### Screening of films that contain lithium for a specified surface energy

The question is which of 13 films that contain lithium has a surface energy of 0.911 J/m², within 0.040 J/m². The surface energy is calculated with SevenNet-l3i5 in SevenNet, one candidate at a time.

The candidates and their mean nearest-neighbour distance, as known from earlier calculations, are set out below.

```
candidate         crystal structure    film  mean nearest-neighbour distance (Å)
Li2PdO2(010)                   Immm   5.7 Å                               1.9713
Li2TaNbO6(11-20)                R-3   7.8 Å                               1.9201
KNaLi2Te2(110)                 Pmma   4.6 Å                               2.8309
Li3PSe2S2(100)              P-42_1m  15.4 Å                               2.2699
Li2SiO3(110)                 Cmc2_1   4.7 Å                               1.7033
NaLiAl2O4(010)                 C2/m   4.3 Å                               1.9174
Li3Zn2SbO6(010)                C2/m   4.6 Å                               1.9732
LiGaAg2(110)                Heusler   4.5 Å                               2.7825
Li2AgGe(0001)                  R-3m  14.4 Å                               2.6270
LiSn(110)                      P2/m   5.4 Å                               2.9352
LiMg2Ag(110)                Heusler  11.8 Å                               2.8539
LiFeAs(100)                  P4/nmm   7.6 Å                               2.4472
Na2LiRh3O6(010)                C2/m   9.4 Å                               2.0850
```

For films that contain lithium, earlier calculations indicate that the surface energy is mostly lower where the mean nearest-neighbour distance is larger. The search made use of this. Starting with LiGaAg2(110), the calculation gives a surface energy of 0.622 J/m². This is too low, so a crystal with a smaller mean nearest-neighbour distance is taken next: LiFeAs(100), with a mean nearest-neighbour distance of 2.4472 Å. It gives 0.843 J/m². A straight line through the last two results puts the target at a mean nearest-neighbour distance of about 2.3440 Å. Of the remaining candidates, Li3PSe2S2(100) comes closest with 2.2699 Å, and it gives 0.178 J/m². The value for Li3PSe2S2(100) departs from the expected trend, and the mean nearest-neighbour distance is therefore not all that counts. Since the value falls short of the target, the next candidate is Li2SiO3(110), whose mean nearest-neighbour distance is smaller at 1.7033 Å. Its result is 0.920 J/m². Its result meets the target of 0.911 J/m² within the tolerance, which identifies it as the crystal sought.